For TiN (rock salt), the biaxial strain in the (001) plane is sought at which the volume per atom equals 8.805 Å³ within 0.020 Å³. The search uses GFN1-xTB as implemented in tblite. Runs may be carried out at -4.5, -3, -1.5 and 0 %, and at no other settings.

Run one is made at 0 % and gives 9.188 Å³.
The value so far is too high. Since stretching a crystal usually gives it more volume, the next setting lies on the side this indicates, and −1.5 % gives 9.040 Å³.
A straight line through the last two runs reaches the target at about −3.9 %. The nearest available setting is −4.5 %, which gives 8.794 Å³.
The target is reached to within tolerance, and the search ends.